# Adjusting biaxial strain in the (001) plane to reach a chosen band gap in YSc2InN4 (I-4m2)

The task was to determine at which biaxial strain in the (001) plane YSc2InN4 (I-4m2) has a band gap of 1.686 eV to within 0.005 eV. I answered it with HSEsol runs in the unnamed code. The geometries come from a prior relaxation with r2SCAN. I can only run calculations at the following settings: -0.75, 0, +0.75 and +1.5 %.

Starting point: 0 %, result 1.726 eV. The value is above the target. To find the direction, I tried +1.5 %, which gave 1.788 eV. A straight line through the last two runs reaches the target at about -0.97 %. The nearest available setting is -0.75 %, which gave 1.686 eV. The result lies within the tolerance of the target, so no further runs are needed.